Calculations with PET-OMat-S in UPET are used to find, among 9 crystals with the Heusler structure that contain tungsten, one with a shear modulus of 89.6 GPa within 3.0 GPa. Each calculation treats a single candidate. The following table lists the candidates together with their formation energy, taken from earlier calculations.

```json
[
  {"candidate": "NbV2W", "formation energy (eV/atom)": 0.001},
  {"candidate": "V2WMo", "formation energy (eV/atom)": -0.093},
  {"candidate": "AlOs2W", "formation energy (eV/atom)": -0.142},
  {"candidate": "NbWMo2", "formation energy (eV/atom)": -0.093},
  {"candidate": "V2ReW", "formation energy (eV/atom)": -0.243},
  {"candidate": "TaV2W", "formation energy (eV/atom)": -0.009},
  {"candidate": "TiV2W", "formation energy (eV/atom)": -0.003},
  {"candidate": "AlNi2W", "formation energy (eV/atom)": -0.153},
  {"candidate": "Ta2CoW", "formation energy (eV/atom)": -0.063}
]
```

Earlier results for crystals with the Heusler structure that contain tungsten show that those with a higher formation energy mostly have a lower shear modulus. This guides the choice of the next candidate.

For NbWMo2, the first candidate, the calculation gives 102.5 GPa.

Being above the target, the result points to a crystal with a higher formation energy. For Ta2CoW, with -0.063 eV/atom, the calculation gives 91.0 GPa.

This crystal is therefore the one sought, and the search ends.